To settle which biaxial strain in the (100) plane yields a density of 3.75 g/cm³ for Ga3AsP2O12 (C2), within 0.01 g/cm³, a series of r2SCAN calculations was run in the unnamed code. Runs are available at -0.8, 0, +0.8 and +1.6 % and at no other settings.

The search begins at 0 %, where the result is 3.78 g/cm³. So far the result is too high. Physics offers a guide here: stretching a crystal usually lowers its density. Following that hint, the next run uses +1.6 % and yields 3.70 g/cm³. A linear estimate from the last two runs points to roughly +0.60 %, so the next run uses the nearest available setting, +0.8 %, and yields 3.74 g/cm³. The result sits close enough to the target to count as a hit, and the search finishes after three runs.